We look for a crystal among 10 crystals of space group Cm whose band gap is 0.894 eV, to within 0.050 eV. Candidates are calculated one by one with HSE06+D3(BJ) in VASP 6.6.1. The atomic positions and cell shapes were taken from a prior relaxation with PBE. The mean atomic mass of each candidate is already known and is listed below.

```
candidate	mean atomic mass (u)
Bi3SbTe5Se	147
Cs5AgSeS2	102
MgZn3O4	36
AlIn5As4P2	80
In4As3P	89
Al2GaIn9As12	86
Rb2K2Se3S3	58
Rb2Na2Se3S3	55
Al2Ga2P3N	38
MgSn5O6	59
```

We rely on a trend seen in earlier results for crystals of space group Cm. Those with a higher mean atomic mass mostly have a smaller band gap.

The first candidate is MgSn5O6, whose band gap comes out at 1.829 eV. Since the result exceeds the target, the next choice is Cs5AgSeS2, whose mean atomic mass of 102 u is higher. It yields 1.654 eV. The value is too high, which points to a higher mean atomic mass. The next choice, Bi3SbTe5Se at 147 u, yields 0.896 eV. So this is the crystal that was looked for, and no further candidates need to be checked.